For Y3ScO6 (R3), the lattice parameter a should reach 5.813 Å, give or take 0.020 Å. The setting varied is the share of Y replaced by La, and each run uses PBE in Quantum ESPRESSO 7.5. Runs are available only at the following settings: 0, 33.3, 66.7 and 100 %.

The first calculation is done at 66.7 % and comes out at 5.910 Å.

Since the result lies above the target and one run says nothing about the trend, a second run is made at 33.3 %. It yields 5.819 Å. That is within the tolerance of the target, so the search ends after two runs in total.